The task is to identify which of 11 crystals that contain silicon has a minimum direct gap of 3.4 eV, within 0.2 eV. The minimum direct gap is calculated with HSE06 in VASP 6.6.1, one candidate at a time. Structural relaxation was carried out beforehand with a different method, r2SCAN. Known values of the mean atomic mass are listed for each candidate in the table below.

| candidate | structure | mean atomic mass (u) |
|---|---|---|
| Hf3Si3N8 | P31c | 52.27 |
| SiSe2 | I-42d | 62.01 |
| MgAu2SiSe3S | Cm | 89.41 |
| SiO2 | P3_221 | 20.03 |
| Si4SnC5 | P3m1 | 29.11 |
| Cu2SiS3 | Cmc2_1 | 41.89 |
| ZnSiP2 | I-42d | 38.85 |
| Si3Ge | Fmm2 | 39.22 |
| HfSi2SnO8 | Cmmm | 40.11 |
| ZrSi2GeO8 | P3m1 | 29.00 |
| BeAl2SiN4 | I-42m | 18.39 |

In earlier results for crystals that contain silicon, the crystals with a higher mean atomic mass mostly have a smaller minimum direct gap. The search makes use of this.

For ZnSiP2, the first candidate, the minimum direct gap comes out as 2.0 eV. This is too low, so a crystal with a lower mean atomic mass is taken next. The choice is ZrSi2GeO8, with a mean atomic mass of 29.00 u, and it gives 5.9 eV. As the result exceeds the target, the next candidate should have a higher mean atomic mass. Si4SnC5, at 29.11 u, is chosen and yields 3.3 eV. This result matches the target within the tolerance, so the crystal is the one being looked for. The search required three runs.